In this part we want to find the share of V replaced by Cr at which the mean nearest-neighbour distance of V3Si (Pm-3n) reaches 2.400 Å, within 0.005 Å. To answer this we ran calculations with PBEsol in CP2K. Our choice was restricted to the settings we could actually run, which were 0, 16.7, 50, 83.3 and 100 %.

At 100 %, the result is 2.300 Å. The value from the first run, at the extreme setting, was too low. With only one direction left to go, we moved on to 83.3 %. This run gave 2.303 Å. Since the last step helped but did not reach the target, we continued to 16.7 %, which gives 2.367 Å. The direction was right but the step too short. At 0 %, further along, the result is 2.397 Å. This is close enough to 2.400 Å, and we are done after four runs.

Below is a table of all the runs mentioned above, kept in the order in which they were run.

| share replaced (%) | mean nearest-neighbour distance (Å) |
|---|---|
| 100 | 2.300 |
| 83.3 | 2.303 |
| 16.7 | 2.367 |
| 0 | 2.397 |